The task: find the thickness of a film with (100) faces at which HfTiN (Cmmm) has a mean nearest-neighbour distance of 2.1182 Å, give or take 0.0008 Å. Each trial is a PBE calculation run in SIESTA. Only the settings 3.5, 7, 10.4 and 13.9 Å are open to us, so we work with these.

As a starting point we take 7 Å, which gives 2.1249 Å.

The value is above the target, but a single run does not show the direction. A second run at 13.9 Å gives 2.1341 Å.

That step was in the wrong direction, so we try 3.5 Å instead. It gives 2.1177 Å.

That is close enough to the target of 2.1182 Å, and we can stop.

All of the runs so far are collected in the following table, listed in the order they were made.

| thickness (Å) | mean nearest-neighbour distance (Å) |
|---|---|
| 7 | 2.1249 |
| 13.9 | 2.1341 |
| 3.5 | 2.1177 |